# A computational search of crystals of two elements for a specified density

Using PBE in the unnamed plane-wave code, we calculate the density of 10 crystals of two elements in sequence until one reaches 5.09 g/cm³ within 0.40 g/cm³.

The table lists each candidate with its known mean atomic mass.

```
candidate,mean atomic mass (u)
Fe2Pt (P-3m1),102.3
CuRe2 (P6/mmm),145.3
Hf3Be (I4/mmm),136.1
In4Sb (Pm-3m),116.2
Be2H3 (R3m),4.2
Al5P2 (P6mm),28.1
TeO (P4/nmm),71.8
Li3Os (P-3m1),52.8
HfMo (Cmmm),137.2
SnP5 (P4/mmm),45.6
```

Among crystals of two elements, previous calculations indicate that those with a higher mean atomic mass tend to have a higher density. The search uses this trend. We start with SnP5, which gives 2.78 g/cm³. The value is too low. Next comes TeO, with a higher mean atomic mass of 71.8 u, giving 7.08 g/cm³. Drawing a straight line through the last two results suggests a mean atomic mass near 59.7 u. The nearest remaining candidate is Li3Os (52.8 u), giving 5.79 g/cm³. No remaining candidate has a mean atomic mass in the expected range of 45.6 u to 52.8 u, a range that follows from the results and the search rule together. The search therefore stops after three runs. The closest result is 5.79 g/cm³, for Li3Os.